# Finding the biaxial strain in the (100) plane that gives NiPtIr2Si4 (Pm) the wanted volume per atom

The aim of this search is the biaxial strain in the (100) plane that brings the volume per atom of NiPtIr2Si4 (Pm) to 13.600 Å³ within 0.020 Å³. All runs use PET-OMAD-S in UPET 0.3.1. My runs are restricted to -2.4, -1.6, -0.8 and 0 %.

My first calculation was at 0 %. The result is 13.862 Å³. The value so far was too high. Since stretching a crystal usually gives it more volume, I moved to -0.8 %, on the side this points to, and obtained 13.734 Å³. Fitting a line to the last two runs puts the target at about -1.64 %, so I went to -1.6 % as the nearest setting. It gives 13.600 Å³. With that, the target of 13.600 Å³ is met within the tolerance, after three runs in total.

Below is the full list of my runs up to this point, given in the order I ran them.

| strain (%) | volume per atom (Å³) |
|---|---|
| 0 | 13.862 |
| -0.8 | 13.734 |
| -1.6 | 13.600 |